FeCu3Si4 (R3): finding the pressure that gives the wanted lattice parameter c

Goal: a lattice parameter c of 7.2499 Å for FeCu3Si4 (R3), within 0.0040 Å, by adjusting the pressure. Calculations: PET-MAD-S 1.6, UPET 0.3.1. Runs are possible at 0, 2.5, 5 and 7.5 GPa and at no other settings.

At 0 GPa the result is 7.3045 Å. The result so far is too high. Since pressure usually shortens the lattice parameters, I moved to 5 GPa, which gives 7.2479 Å. This meets the target of 7.2499 Å within the tolerance, and I stopped after two runs.